### Search over the biaxial strain in the (100) plane for a desired strain normal to the plane of Ga2SbAs (P-4m2)

We want to find the biaxial strain in the (100) plane at which Ga2SbAs (P-4m2) has a strain normal to the plane of 0.73 %, allowing a tolerance of 0.10 %. The calculations use PET-OMat-S in UPET. We were able to run the calculations at -1.6, -0.8, +0.8 and +1.6 %, and at no other settings.

The initial setting is +1.6 %, and it gives -0.75 %. Because a crystal that is stretched in a plane usually gets thinner across it, a result that is too low tells us which side of the range to try next. We therefore choose +0.8 % and obtain -0.39 %. Drawing a straight line through the two most recent points gives roughly -1.69 % for the target. The closest setting we can use is -1.6 %, and it yields 0.96 %. The values at -1.6 % and +0.8 % lie on opposite sides of the target, so -0.8 % is chosen next. The result is 0.47 %. No setting among those available is within the tolerance. The results for the neighbouring settings -1.6 % and -0.8 % enclose the target of 0.73 %, and the nearer one is -1.6 % with 0.96 %. If the result varies linearly between them, the target corresponds to about -1.22 %.